I looked for a crystal with an ionisation energy of 5.31 eV, within 0.10 eV, among 10 films with (110) faces, working through them one at a time with HSE06@PBE in GPAW. I should add that the structures used here had already been relaxed with PBE.

Earlier calculations give the band gap for every candidate, and I have collected these in the following table.

```
candidate	crystal structure	film	band gap (eV)
MgSe(110)	rock salt	5.8 Å	1.0
MgSiN2(110)	I-42d	8.2 Å	3.8
BaSrCl4(110)	–	10 Å, Sr at the surface	5.8
GeSe2(110)	I-42d	10.7 Å	2.3
ZnO(110)	zinc blende	4.9 Å	3.1
NaAlAsI(110)	Fmmm	5.9 Å	1.4
Na2Se(110)	antifluorite	9.7 Å	2.8
MgCdO2(110)	P4/mmm	6.9 Å	1.8
Ba2AgSb(110)	Heusler	14.8 Å	0.6
CsI(110)	rock salt	11.1 Å	4.4
```

In earlier results for films with (110) faces, the ones with a larger band gap mostly have a higher ionisation energy too, so I picked candidates with that in mind.

The first candidate was Ba2AgSb(110), with an ionisation energy of 3.08 eV. To bring the value up, the next candidate needed a larger band gap, so I took ZnO(110) (3.1 eV), which gave 7.41 eV. From a straight line through the last two results I estimated a band gap of about 1.9 eV, and MgCdO2(110), at 1.8 eV, was the closest one still untried. Its result was 5.39 eV. That makes this crystal the one being looked for, and the search stops here.